Matching a target minimum direct gap within crystals that contain sulfur

Goal: among 13 crystals that contain sulfur, one with a minimum direct gap of 1.238 eV, within 0.100 eV. Candidates run one by one with PBE in GPAW.

The table gives the formation energy of each candidate, taken from earlier calculations.

| candidate | structure | formation energy (eV/atom) |
|---|---|---|
| SiGe2SnS5 | Cm | -0.270 |
| MgZn3SeS3 | Pm | -0.933 |
| GaCuS2 | P6_3/mmc | -0.392 |
| CaMnS2 | I4_1/amd | -1.283 |
| MgZn3S4 | Amm2 | -0.966 |
| NaScTeS | R3m | -1.445 |
| Lu2CdS4 | spinel | -1.655 |
| Ge8Te3Se3S2 | Pmm2 | -0.140 |
| ZnSO4 | F-43m | -1.315 |
| Pb5TeS4 | C2/m | -0.499 |
| ZnBeS2 | P-4m2 | -0.914 |
| Rb2Na2Se3S3 | Cm | -0.688 |
| HfTiPb2S6 | Pmm2 | -0.956 |

The choice is guided by earlier results for crystals that contain sulfur: where the formation energy is higher, the minimum direct gap is mostly smaller.

1. ZnSO4 first: 4.272 eV.
2. This is too high, so a crystal with a higher formation energy is taken next: Ge8Te3Se3S2, whose formation energy is -0.140 eV/atom. It gives 0.530 eV.
3. Linear estimate from the last two results: formation energy about -0.362 eV/atom. Closest remaining is GaCuS2, at -0.392 eV/atom, giving 0.694 eV.
4. The last two results, joined by a straight line, reach the target at a formation energy of approximately -1.228 eV/atom. The next candidate is therefore CaMnS2 (-1.283 eV/atom), giving 1.235 eV.

That meets the target. The search ends with this crystal after four runs.